Lattice parameter c of Zn3HgSe4 (Cm) as a function of share of Se replaced by Te

We sought the share of Se replaced by Te at which the lattice parameter c of Zn3HgSe4 (Cm) reaches 7.0703 Å within 0.0300 Å, using Stillinger-Weber calculations in LAMMPS 22 Jul 2025. Calculations are available only at the following settings: 0, 25, 50, 75 and 100 %.

The search started at 25 % with a result of 7.2336 Å.

The result is too high. Because one run does not reveal the trend, a further calculation at 0 % was carried out, giving 7.0679 Å. The result is within the tolerance, so no further runs were required.